The question addressed by these r2SCAN+D3(BJ) calculations in the unnamed code is at which volume per atom the pressure of SnSe (CsCl type) equals 4.1 GPa, within a tolerance of 0.6 GPa. Only the settings 20.16, 22.08, 23.04 and 24.96 Å³ were available for the runs.

The search begins at 22.08 Å³, with a result of 5.4 GPa. At this point the result is too high. It is known that a smaller volume means a higher pressure. This points the search toward 23.04 Å³, where the value is 2.4 GPa. Both neighbouring settings, 22.08 Å³ and 23.04 Å³, miss the tolerance, although the target of 4.1 GPa lies between their results. The search therefore reports 22.08 Å³ as the closest, with 5.4 GPa. Interpolating linearly between the two results gives an estimate of about 22.50 Å³.